The question addressed here is at which uniaxial strain along z the volume per atom of Mg (hcp) reaches 23.19 Å³, within 0.04 Å³, and calculations with the unnamed plane-wave code at the PBEsol level are used to answer it. In practice this question can only be addressed at -3, -2.5, -2, -1.5, -1, -0.5, 0, +0.5, +1, +1.5, +2, +2.5 and +3 %, since these are the only settings at which runs are possible.

The opening run is made at -2 % and returns 22.09 Å³. The result so far was too low, and since stretching a crystal usually gives it more volume, the next run used +1 %, which gave 22.76 Å³.

On a linear estimate the target lies at about +2.93 %, and at +3 %, the nearest setting available, one obtains 23.21 Å³. This value is within the tolerance of the target, so no further runs were needed, and the search was complete after three runs.